Finding the share of N replaced by C that gives ZrN (rock salt) the right lattice parameter a

The aim here is to find the share of N replaced by C at which the lattice parameter a of ZrN (rock salt) reaches 4.557 Å, within 0.006 Å. Calculations with PBEsol in the unnamed code provide the answer. Runs are available at 0, 25, 50, 75 and 100 % and at no other settings.

At 50 %, the opening run comes out at 4.611 Å.

Since the value is too high and the direction is not yet known, a second run is made at 75 %. It yields 4.641 Å.

A linear estimate from the last two runs points to roughly 5 %, so the next run uses the nearest available setting, 0 %, and yields 4.553 Å.

With that, the target of 4.557 Å is met within the tolerance, and three runs turned out to be enough.